The task: find the strain along [010] under uniaxial stress that gives BaZrAl8 (C2/m) a volume per atom of 20.503 Å³, within 0.010 Å³. We use PBEsol in VASP. The available runs use 0, +1.2, +2.4 and +3.6 %, and nothing lies in between.

We start at 0 % and obtain 20.400 Å³. So far the value is too low. We know that stretching a crystal usually gives it more volume. This points to +2.4 % as the next setting, and it yields 20.573 Å³. A straight line through the last two runs reaches the target at about +1.4 %. The nearest available setting is +1.2 %, and it gives 20.502 Å³. With this value inside the tolerance, no further run is needed.